This entry records a search over biaxial strain in the (001) plane for SrLaGa8 (C2/m). The target is a mean nearest-neighbour distance of 2.715 Å, within 0.001 Å, and each run is an r2SCAN calculation in VASP 6.6.1. The available runs cover 0, +0.5, +1 and +1.5 % and nothing in between.

I start at 0 % and get 2.711 Å. At this point the value was too low, and it is known that stretching a crystal usually moves its atoms apart. Following that, I tried +0.5 %, which gave 2.715 Å. This lies close enough to the target of 2.715 Å, and I stopped after two runs.